This experiment searches 12 crystals that contain scandium for a band gap of 3.57 eV, allowing 0.20 eV either way. Each candidate is calculated separately with PBE, using GPAW. Structural relaxation was not part of these runs. It had been done before, with PBEsol.

As a guide, the mean atomic mass of each candidate, already known, is listed in the following table.

```
candidate	structure	mean atomic mass (u)
ScAl2GaN4	P-42m	28.08
Sc2ZrPbO6	P2_1/c	48.43
Sc2GaInS6	P-6m2	46.68
ScAlO3	C2/m	23.99
Sc2AlGaO6	P-6m2	28.26
Lu2ScAlO6	P4/mmm	51.79
Mg2Sc2AlGaO8	Pm	25.94
ScVCu2	P4/mmm	55.75
LuScO3	P-3m1	53.58
ScAl2As3	P-6m2	53.95
NaScTi2O6	P4/mmm	25.97
ScNbC2	R-3m	40.47
```

A guide for the search comes from earlier results for crystals that contain scandium. Within this group, a higher mean atomic mass mostly goes with a smaller band gap.

The first run is for ScAl2GaN4 and gives 3.04 eV. Because the last result falls short of the target, ScAlO3 is taken next for its lower mean atomic mass of 23.99 u. Its result is 4.24 eV. A linear estimate from the last two results places the target near a mean atomic mass of 26.27 u. The closest remaining candidate is NaScTi2O6, with 25.97 u, which yields 1.49 eV. A straight line through the last two results puts the target at a mean atomic mass of about 24.47 u. Of the remaining candidates, Mg2Sc2AlGaO8 comes nearest (25.94 u), and it gives 3.76 eV. This crystal is the one that was looked for, so the search ends here.